Biaxial strain in the (11-20) plane needed for a chosen Fermi velocity in YCd2 (P6/mmm)

I want the biaxial strain in the (11-20) plane at which the Fermi velocity of YCd2 (P6/mmm) reaches 4.8 ×10⁵ m/s, within 0.1 ×10⁵ m/s. I calculate it with PW91 in SIESTA. I relaxed all crystal structures with PBE before these calculations. My choice is limited to 0, +1.5, +3 and +4.5 %.

I start at 0 %. It gives 5.2 ×10⁵ m/s. Since the first run sat at an extreme setting and gave too high a value, only one direction is left to search. The next run used +1.5 %. It gave 5.1 ×10⁵ m/s. Still short of the target. I move further, to +4.5 %: 4.8 ×10⁵ m/s. That meets the target of 4.8 ×10⁵ m/s, and I end the search.

I collect all runs in the table below, earliest first.

| strain (%) | mean Fermi velocity (×10⁵ m/s) |
|---|---|
| 0 | 5.2 |
| 1.5 | 5.1 |
| 4.5 | 4.8 |